We determine the biaxial strain in its plane at which the density of states near the Fermi level of FeBi2Se4 (single layer) reaches 0.52 states/eV per atom within 0.01 states/eV per atom, using MS2 calculations in GPAW 26.7.0. All structures had been relaxed with LDA prior to these calculations. Calculations are available only at the following settings: 0, +1.5, +3 and +6 %.

The first run, at 0 %, gives 0.40 states/eV per atom. With the first result, obtained at the end of the range, lying below the target, the remaining candidates all lie on one side. +3 % follows and yields 0.44 states/eV per atom.

The change was in the right direction but insufficient. Continuing to +6 % gives 0.51 states/eV per atom. This lies within the tolerance, and the search ends.